# Finding the share of Se replaced by Te that gives Pt2SnSe4S2 (single layer) the wanted band gap

Using HSE06 in VASP 6.6.1, we looked for the share of Se replaced by Te at which the band gap of Pt2SnSe4S2 (single layer) comes to 1.75 eV, allowing a deviation of 0.04 eV. Each structure was first relaxed with r2SCAN, and these calculations started from the result. Calculations are available only at 0, 25, 50, 75 and 100 %, so the answer is limited to these settings.

A first calculation at 0 % yields 2.45 eV.

With the first run at an extreme setting giving too high a value, there was only one way to go, and 50 % was run next, giving 1.93 eV.

By a linear estimate from the last two results the target lies near 67 %, so the next run was at 75 %, the closest available, giving 1.77 eV.

This is within the tolerance, which ends the search after three runs.

A complete list of these runs, in the order in which they were made, is given in the table that follows.

| share replaced (%) | band gap (eV) |
|---|---|
| 0 | 2.45 |
| 50 | 1.93 |
| 75 | 1.77 |